# Searching crystals of space group I-42d for a chosen band gap

To find which of 12 crystals of space group I-42d reaches a band gap of 1.33 eV, to within 0.10 eV, the candidates go through PBE0 calculations in VASP one at a time. The atomic positions and cell shapes were taken from r2SCAN relaxations done beforehand.

We already have the mean atomic mass of each crystal, as listed here.

```
candidate	mean atomic mass (u)
InAgSe2	95.16
AlAgTe2	97.51
Be2TeSe	56.15
Ga2SnTe	96.44
GaAgTe2	108.20
ZnSnP2	61.51
Cd2TeSe	107.85
ZnSnSb2	106.90
MgGeAs2	61.69
NaInSe2	73.94
InCuSe2	84.08
Mg2TeSe	63.80
```

A pattern from earlier results for crystals of space group I-42d helps here: those whose mean atomic mass is higher mostly have a band gap that is smaller. The first candidate is ZnSnP2, with a band gap of 2.44 eV. The value is above the target, so the next choice is InCuSe2, with a higher mean atomic mass of 84.08 u, and it gives 1.34 eV. This is the crystal the search was looking for, found after two runs.